### Among crystals of space group P3m1, one with the right bulk modulus

The search covers 13 crystals of space group P3m1, looking for one with a bulk modulus of 212 GPa, within 6 GPa. Each candidate is calculated separately with PET-OMAD-S in UPET. The following table lists the mean nearest-neighbour distance of the candidates, known from earlier calculations.

```
candidate   mean nearest-neighbour distance (Å)
TiTa4WC6                                  2.193
AlInSbAs                                  2.560
In3SbP2                                   2.587
Zn3BeSeS3                                 2.250
Cd4Hg2Se5S                                2.613
Al3In3P2N4                                2.093
Ga3SbAs2                                  2.481
AlIn4BAs6                                 2.467
Al2GaAs2N                                 2.174
VSi3C4                                    1.894
Si2SnPb                                   2.620
Zn2CdTe3                                  2.659
AlIn5As3P3                                2.537
```

The search is guided by earlier results for crystals of space group P3m1, in which a larger mean nearest-neighbour distance usually came with a lower bulk modulus.

Calculated first, AlIn4BAs6 yields a bulk modulus of 60 GPa.

The result is too low. Aiming higher, we pick a candidate with a smaller mean nearest-neighbour distance, namely VSi3C4 with 1.894 Å, and obtain 211 GPa.

This is the crystal the search was looking for, found after two runs.